The aim is to find the strain along [001] under uniaxial stress at which the volume per atom of ZrZnNi4 (F-43m) reaches 12.43 Å³, within 0.01 Å³. Calculations with PBEsol in Quantum ESPRESSO 7.5 are used to answer this. Runs can be performed at -1.6, -0.8, 0, +0.8 and +1.6 %, and at no settings in between.

The search begins at -0.8 %, with a result of 12.39 Å³. At this point the result is too low. It is known that stretching a crystal usually gives it more volume. This points the search toward +0.8 %, where the value is 12.46 Å³.

A linear estimate from the last two results places the target near +0.11 %, so the next run is at 0 %, the closest available setting. It yields 12.43 Å³. This is within the tolerance of the target, so the search ends here.

The runs discussed above are summarized below, listed in the sequence in which they were made.

```
strain (%),volume per atom (Å³)
-0.8,12.39
0.8,12.46
0,12.43
```